# The maximum zone-centre phonon frequency without LO shift of H3C8N2O2 (P2_1) as a function of the pressure

We want to find the pressure at which the maximum zone-centre phonon frequency without LO shift of H3C8N2O2 (P2_1) reaches 3350.1 cm⁻¹, within 5.0 cm⁻¹. To answer this, we run r2SCAN+D3(BJ) calculations in the unnamed code. We are restricted here to a fixed set of settings, namely 0, 1.5, 3, 4.5 and 6 GPa.

We begin at 0 GPa, which gives 3267.5 cm⁻¹.

Since the first run sat at an extreme setting and gave too low a value, only one direction is left to search. The next run used 3 GPa. It gave 3327.4 cm⁻¹.

If we draw a straight line through the last two results, it meets the target near 4.1 GPa. We therefore run at 4.5 GPa, the closest available setting, and obtain 3350.7 cm⁻¹.

The result is within the tolerance of the target value, so no further runs are needed. In total the search took three runs.